Task: among 12 crystals of two elements, find one with a minimum direct gap of 2.3 eV, within 0.1 eV. Method: LDA (VWN). Program: FLEUR. One candidate per run. The structures used here come from a relaxation with rVV10. That step came first. For every candidate, the mean atomic mass is known in advance. It is listed below.

| candidate | structure | mean atomic mass (u) |
|---|---|---|
| PbBr2 | R-3m | 122 |
| CdI2 | P3m1 | 122 |
| WS2 | P6_3/mmc | 83 |
| CdI2 | CdI2 type | 122 |
| PbBr2 | CdI2 type | 122 |
| MgCl2 | CdI2 type | 32 |
| CdI2 | R-3m | 122 |
| BN | Fmm2 | 12 |
| BN | rock salt | 12 |
| SnO | Pmn2_1 | 67 |
| BN | wurtzite | 12 |
| BN | P6_3/mmc | 12 |

Earlier results for crystals of two elements show a trend. Those with a higher mean atomic mass mostly have a smaller minimum direct gap. This guides the choice of candidates.

1. The first candidate, BN (wurtzite), gives 8.1 eV.
2. Too high. So the next candidate has a higher mean atomic mass. This is PbBr2 (R-3m), at 122 u. Result: 2.3 eV.

This crystal is the one sought. The search ends.